Which of 11 crystals that contain aluminium has a volume per atom of 24.77 Å³, within 0.70 Å³? The volume per atom is calculated with MACE-MPA-0 in MACE, one candidate at a time.

For every candidate the mean atomic mass is known beforehand. It is given below.

```
candidate,structure,mean atomic mass (u)
AlIn2B5N8,P3m1,26
ZrAl,R-3m,59
Al3GaIn3Sb7,R3m,96
LaScAlBiO6,P4_2/m,52
ZnAlGa3CdO8,Cm,39
Al2Ga3InAs6,P3m1,69
La3Al2Ga2Cl,Cm,81
NbAlCo2,P4/mmm,59
Ba2Al3GaO8,P3,40
AlInSbAs,Pmm2,85
Al8CoNiIr2,C222,60
```

In earlier results for crystals that contain aluminium, the volume per atom is mostly larger where the mean atomic mass is higher. This was taken as a guide for the search among crystals that contain aluminium.

ZnAlGa3CdO8 is calculated first: 11.07 Å³.

This is too low, so a crystal with a higher mean atomic mass is taken next: La3Al2Ga2Cl, with 81 u. It gives 24.79 Å³.

This matches the target within the tolerance, and the search ends with this crystal.